We look for the strain along [1-100] under uniaxial stress that gives MoSe2 (P6_3/mmc) a minimum direct gap of 1.728 eV, within 0.008 eV. Each run is a GLLB-SC calculation in GPAW. The crystal structures were relaxed beforehand with another method, rev-vdW-DF2. Only the settings 0, +0.8, +1.6 and +2.4 % can be used for the runs.

At 0 %, the first run gives 1.785 eV. Our first run took an end setting. The value came out too high. So we can only move in one direction. We try +0.8 % and get 1.746 eV. The step helped, but not enough. The next run is further on, at +1.6 %. It gives 1.707 eV. Settings +0.8 % and +1.6 % sit next to each other. The target 1.728 eV falls between their results. Neither is close enough. The nearer one is +0.8 %, with 1.746 eV. Drawing a line between them, we reach the target at about +1.17 %.

Here are all the runs, listed in the order in which they were done.

```
strain (%)  minimum direct gap (eV)
0                             1.785
0.8                           1.746
1.6                           1.707
```